### MgCdCu2O4 (P4mm): matching a target mean nearest-neighbour distance by varying the pressure

The question was at which pressure the mean nearest-neighbour distance of MgCdCu2O4 (P4mm) reached 1.9816 Å, within 0.0010 Å. We answered it with rev-vdW-DF2 calculations in VASP 6.6.1. We could run the calculations at 0, 2.5, 5 and 7.5 GPa and at no other settings.

We started at 5 GPa. The result was 1.9879 Å. We had a value that was too high. The physics was clear: pressure usually brings the atoms closer together. So 7.5 GPa came next. Its result was 1.9821 Å. This was within the tolerance. The search stopped.